It is to be found which of 11 crystals of four elements reaches a band gap of 1.88 eV to within 0.10 eV. For this, evGW0@r2SCAN calculations in VASP are run on one candidate at a time. All calculations were performed on structures previously relaxed with r2SCAN.

For all candidates, the mean atomic mass is known in advance. The values are given in the following table.

\begin{tabular}{lrr}
\hline
candidate & structure & mean atomic mass (u) \\
\hline
GaInCdO4 & R3m & 51.56 \\
Ba2HfTiO6 & P4/mmm & 59.70 \\
MgSnPbSe3 & P3m1 & 97.85 \\
Sr2Sb2S3O2 & C2/m & 60.77 \\
MgSnPbTe3 & P3m1 & 122.17 \\
BaCaHf2O6 & P4/mmm & 63.04 \\
AgHgSI & Pmma & 116.86 \\
MgZn3Te2Se2 & P3m1 & 79.20 \\
InCuSi2O6 & R3 & 33.05 \\
MgSnPbS3 & P3m1 & 74.40 \\
CdAg2SnS4 & Ama2 & 71.89 \\
\hline
\end{tabular}

Among crystals of four elements, a higher mean atomic mass has mostly been found together with a smaller band gap in earlier results. The choice of the next candidate is guided by this.

A first calculation was made for GaInCdO4, giving 2.03 eV. The last result lies above the target, which points to a crystal with a higher mean atomic mass. Ba2HfTiO6, at 59.70 u, produces 3.88 eV. Contrary to the rule of thumb, Ba2HfTiO6 gave a value further from the target, which shows that the mean atomic mass does not decide the matter alone. The search was then continued. Since the result was too high, MgSnPbSe3 was chosen next for its higher mean atomic mass of 97.85 u. A value of 0.53 eV was obtained. According to a straight line through the last two results, a mean atomic mass of about 82.48 u is needed. The nearest remaining candidate, MgZn3Te2Se2 (79.20 u), gave 1.85 eV. The target of 1.88 eV is met by this crystal, so the search is ended here.